### Screening films with (11-20) faces by electron affinity

Which of these 13 films with (11-20) faces has an electron affinity of 3.937 eV, to within 0.100 eV? We find out by calculating candidates one after another with PBEsol in Quantum ESPRESSO. Earlier calculations give the following band gap for each candidate.

| candidate | crystal structure | film | band gap (eV) |
|---|---|---|---|
| GaInSbAs(11-20) | R3m | 4.3 Å | 1.2 |
| Hg2TeSe(11-20) | R3m | 11.2 Å | 0.3 |
| Zn2SeS(11-20) | R3m | 3.9 Å | 2.6 |
| HgZnTe2(11-20) | R3m | 6.7 Å | 1.1 |
| SiGePbC(11-20) | R3m | 3.8 Å | 0.8 |
| LaOF(11-20) | R-3m | 6.0 Å | 3.4 |
| SrAs2O6(11-20) | P-31m | 4.9 Å | 3.2 |
| Sc2Al5Ga3N10(11-20) | – | 8 Å, Sc at the surface | 2.3 |
| Al2SbAs(11-20) | P3m1 | 4.2 Å | 1.7 |
| LiNbO3(11-20) | R-3 | 10.4 Å | 3.7 |
| Ca2SbBr(11-20) | P-6m2 | 5.3 Å | 1.5 |
| Al2CO(11-20) | P-6m2 | 3.5 Å | 2.2 |
| GaInN2(11-20) | P3m1 | 6.7 Å | 0.9 |

For films with (11-20) faces, earlier results point to a trend: as the band gap goes up, the electron affinity mostly goes down. So a larger band gap suggests a smaller electron affinity, and we pick accordingly.

The first candidate is Al2CO(11-20), and its electron affinity comes out at 3.349 eV. Too low. Next is Ca2SbBr(11-20), whose band gap is smaller at 1.5 eV, and it gives 2.773 eV. That went the wrong way. Ca2SbBr(11-20) does not follow the rule of thumb, which tells us band gap is not all that counts. On with the search. Since the value is too low, we try Hg2TeSe(11-20), which has a smaller band gap of 0.3 eV. Result: 4.731 eV. A linear estimate from the last two points lands at about 0.8 eV for band gap. The closest remaining candidate is SiGePbC(11-20) (0.8 eV), which gives 4.026 eV. That matches the target of 3.937 eV, and the search ends with this crystal.